# Searching crystals of two elements for a target volume per atom

Target: a volume per atom of 10.1 Å³ ± 0.5 Å³, sought among 14 crystals of two elements. Each candidate is a separate MACE-MPA-0 calculation in MACE.

The table below gives the known mean atomic mass for every candidate.

```
candidate	structure	mean atomic mass (u)
CoS	NiAs type	45.50
RhTe2	Pa-3	119.37
AlH3	Pnnm	7.50
ZrSe2	P4_2/nmc	83.06
GeC	P6_3mc	42.32
RhSi	Pnma	65.50
FeTe2	Pa-3	103.68
SiGe	Iba2	50.36
NbPt3	Cu3Au type	169.54
Ta2O5	I4/mmm	63.13
AgBi2	Cmcm	175.28
Al3Cu	Cmmm	36.12
TiNi	R-3m	53.28
ScAs	rock salt	59.94
```

Among crystals of two elements, a higher mean atomic mass has mostly gone with a larger volume per atom in earlier results. The search used this as a guide.

A first calculation for Ta2O5 returns 19.0 Å³. To bring the value down, a candidate with a lower mean atomic mass is needed. AlH3, whose mean atomic mass is 7.50 u, gives 9.9 Å³. This crystal meets the target within the tolerance, and the search finished after two runs.